To determine at which biaxial strain in the (100) plane the mean nearest-neighbour distance of HfTiC2 (C2/m) comes to 2.217 Å (within 0.001 Å), we performed a series of PBEsol calculations with VASP 6.6.1. Runs can be carried out only at 0, +1.2, +2.4 and +3.6 %, with no intermediate settings.

At 0 %, the initial run returns 2.202 Å. With the current value too low, the choice of the next setting follows from the fact that stretching a crystal usually moves its atoms apart. Accordingly, +1.2 % is calculated next and yields 2.210 Å.

According to a linear estimate from the last two runs, the target is reached at about +2.3 %. At +2.4 %, the closest available setting, we find 2.217 Å. With this result inside the tolerance, the search stops, having taken three runs in total.